Finding the shear strain between [11-20] and [0001] at which SiC (P3m1) attains a chosen band gap

This section concerns the shear strain between [11-20] and [0001] needed for the band gap of SiC (P3m1) to reach 1.599 eV, within a tolerance of 0.007 eV. I ran LDA calculations in SIESTA at successive settings. Calculations can be carried out only at the following settings: 0, +0.75, +1.5 and +2.25 %.

The initial calculation at +0.75 % resulted in 1.653 eV. The result is too high, but one point cannot show the direction of change, so I added a run at +1.5 %. This gave 1.599 eV. With this value inside the tolerance, I stopped the search after two runs in total.